## Lattice parameter a of Mg2Si (antifluorite) as a function of pressure

AM05 calculations in Quantum ESPRESSO 7.5 locate the pressure that gives Mg2Si (antifluorite) a lattice parameter a of 6.2463 Å, within 0.0100 Å. The setup permits calculations at 0, 1.5, 3 and 4.5 GPa and at no other settings.

The first run, at 1.5 GPa, gives 6.2753 Å. The current result is too high, and pressure usually shortens the lattice parameters. The search therefore tries 3 GPa next and obtains 6.2268 Å. The available settings do not include one that hits the target. Settings 1.5 GPa and 3 GPa are adjacent and their results enclose 6.2463 Å, but both miss the tolerance. Setting 3 GPa gives the closer value, 6.2268 Å. A straight line through the two results crosses the target at about 2.4 GPa.